The aim is to find, among 11 crystals of space group C2/c, a crystal whose formation energy is -0.67 eV/atom within 0.10 eV/atom. We calculate one candidate after another, using r2SCAN in the unnamed code. Earlier calculations provide the volume per atom of every candidate. We collect them in the following table.

```
candidate,volume per atom (Å³)
Ca2In2O5,13.69
Pb3TeSe2,31.26
BaN2,18.47
MgTeH2O5,11.86
NaMgBO3,9.89
Ge3TeSe2,23.86
LaNbS4,23.63
SrCuPbO3,14.75
Rb2KF3,21.20
ScTaO4,11.00
Sn3TeSe2,28.91
```

Within crystals of space group C2/c, earlier results show the volumes per atom and formation energies mostly rising together, with a larger volume per atom usually meaning a higher formation energy. This is what guides our choice.

1. Starting with Rb2KF3, we get -2.89 eV/atom.
2. The result is below the target, so we pick a crystal with a larger volume per atom. Pb3TeSe2, at 31.26 Å³, gives -0.61 eV/atom.

The value agrees with the target within the tolerance, and the search is complete after two runs.